The search looks for the pressure that brings the density of ReWTe4 (P-6m2) to 10.45 g/cm³ within 0.05 g/cm³, using rev-vdW-DF2 calculations in VASP 6.6.1. Calculations can be run at 0, 1.5, 3 and 4.5 GPa and at no other settings.

Starting at 3 GPa, the result is 10.19 g/cm³. The current value is too low. Since pressure raises the density, the next run uses 4.5 GPa, which gives 10.47 g/cm³. That is close enough to 10.45 g/cm³, and no further runs are made.